At which strain along [110] under uniaxial stress does the mean nearest-neighbour distance of NbMo (CsCl type) reach 2.733 Å, within 0.002 Å? We answer this with PET-OMAD-S calculations in UPET. The choice is limited to -3, -2, -1 and 0 %. A run at a setting in between is not possible.

We begin with 0 % and obtain 2.766 Å. With the value too high, and knowing that stretching a crystal usually moves its atoms apart, we choose -1 %. This run gives 2.749 Å. We draw a straight line through the last two results. It meets the target near -1.9 %. We run at -2 %, the closest setting, and get 2.733 Å. That is within the tolerance, so the search stops here.